To find the share of In replaced by Sc at which the volume per atom of InN (zinc blende) is 14.656 Å³, within 0.050 Å³, I ran a series of calculations with HSE06 in the unnamed code. I should add that I can only run the calculations at 0, 25, 50, 75 and 100 % and at nothing in between.

The first run, at 25 %, gave 15.183 Å³. The value was too high. A single run says nothing about the direction, so the second run went to 50 %, where the result was 14.899 Å³. The last two runs, joined by a straight line, point to about 71 %. I ran the nearest setting available, 75 %, which came out at 14.625 Å³. Since this lies within the tolerance, the search was complete after three runs.